Sought here is the biaxial strain in the (001) plane that gives Si3Ge3N8 (Imm2) an electronic permittivity of 6.06 within 0.02. The values come from LDA in the unnamed code. Runs are possible only at -1.5, 0, +1.5 and +3 %.

The search begins at 0 %, with a result of 5.92. One point cannot show which way raises the value, so a second run is made at −1.5 %: 5.84. A straight line through the last two runs reaches the target at about +2.6 %. The nearest available setting, +3 %, gives 6.13. Following a straight line through the last two runs leads to about +1.9 %. At +1.5 %, nearest to that, the result is 6.01. Between +1.5 % and +3 % lies the target, 6.06, but neither of these neighbouring settings comes within the tolerance. +1.5 % gives the closest result, 6.01. Interpolating linearly between the two results gives an estimate of about +2.1 %.